VAlO3 (R-3): biaxial strain in the (0001) plane needed for a chosen volume per atom

Goal: find the biaxial strain in the (0001) plane at which the volume per atom of VAlO3 (R-3) reaches 9.18 Å³, within 0.02 Å³. Calculations with MACE-MPA-0 in MACE answer this. Runs are possible only at -4.5, -3, -1.5 and 0 %.

First run at 0 % gives 9.64 Å³. Next run: -1.5 %, chosen because the value is too high and stretching a crystal usually gives it more volume. It gives 9.49 Å³. Drawing a straight line through the last two results puts the target near -4.6 %. Next run at -4.5 %, the nearest available, gives 9.18 Å³. This is within the tolerance, so the search ends.